The biaxial strain in the (001) plane is varied until the calculated density of HfTi3O8 (P2/m) comes within 0.01 g/cm³ of 5.76 g/cm³. All runs use PET-MAD-S 1.6 in UPET. Runs are restricted to the settings -2.4, -1.2, 0, +1.2 and +2.4 %.

Starting at 0 %, the calculation gives 5.70 g/cm³. At this stage the result was too low. It is known that stretching a crystal usually lowers its density. Accordingly, the search moved to −1.2 %, where the calculated value was 5.76 g/cm³. This result lies within the tolerance, and the search ended.